### Strain normal to the plane of K5CuSb2 (R-3m) as a function of biaxial strain in the (0001) plane

At which biaxial strain in the (0001) plane does the strain normal to the plane of K5CuSb2 (R-3m) reach -0.442 %, within 0.050 %? PET-OMat-S calculations in UPET 0.3.1 are used to find out. Runs are restricted to -2.4, -1.2, +1.2 and +2.4 %, with no intermediate settings possible.

At +1.2 %, the first calculation yields -0.219 %. The value so far is too high. Since a crystal that is stretched in a plane usually gets thinner across it, the next run uses +2.4 %, which gives -0.409 %. This meets the target within the tolerance, which ends the search.